The question is at which strain along [0001] under uniaxial stress the density of NiO (R-3m) reaches 6.82 g/cm³, within 0.01 g/cm³. It is answered by calculations with rigid-ion Morse in LAMMPS 22 Jul 2025. At settings other than -2.4, -1.2, 0, +1.2 and +2.4 %, no runs could be done.

The search begins at 0 %, where the result is 6.75 g/cm³.

The current result is too low, and stretching a crystal usually lowers its density. This fixes the side on which the next setting is chosen. At -2.4 % the calculation gives 6.82 g/cm³. The result therefore agrees with the target of 6.82 g/cm³ within the tolerance, and no further run is needed.